Finding the biaxial strain in the (001) plane at which ZnTe (zinc blende) attains a chosen density

This section concerns the biaxial strain in the (001) plane needed for the density of ZnTe (zinc blende) to reach 5.81 g/cm³, within a tolerance of 0.01 g/cm³. I ran PBEsol calculations in VASP at successive settings. Calculations can be carried out only at the following settings: -1.5, 0, +1.5 and +3 %.

My first run used 0 % and gave a value of 5.74 g/cm³. It is known that stretching a crystal usually lowers its density. As my value so far was too low, I moved to −1.5 %, where the calculation gave 5.81 g/cm³. This is close enough to 5.81 g/cm³ to fall within the tolerance, so no further runs were needed.